The question addressed is which of 15 crystals that contain vanadium reaches a formation energy of −0.64 eV/atom, within 0.08 eV/atom. The formation energy is obtained candidate by candidate from PBE calculations in VASP 6.6.1.

Earlier calculations provide the volume per atom for every candidate, as given in the following table.

```
candidate    structure  volume per atom (Å³)
VNi2RuSi8       P4/mmm                 14.25
NbVNi             Amm2                 14.10
ScVSi2            Pmma                 15.28
ZrVC2           P4/mmm                 11.14
Ta3V3Mn4Ge6      P-62m                 14.46
TaVP              Pnma                 14.00
Zr3V2Ge3      P6_3/mcm                 17.36
NbVO4            P-4m2                 10.26
V4BAsP           P-62m                 12.74
LaV4Al8         I4/mmm                 17.07
Sm4V3B6           R-3m                 14.80
ZrTi2V2N5           Cm                  9.86
NbVWSi6           I4mm                 13.77
V6Ni16Si6Ge      Fm-3m                 11.73
VMnCrAlO6           R3                  9.88
```

Earlier results for crystals that contain vanadium show that those with a larger volume per atom mostly have a higher formation energy. This guides the choice of candidates.

The first calculation, for ZrTi2V2N5, gives −1.39 eV/atom.

As the result falls short of the target, the next candidate should have a larger volume per atom. V4BAsP, at 12.74 Å³, is chosen and yields −0.60 eV/atom.

Accordingly, this is the crystal sought, and the search is concluded.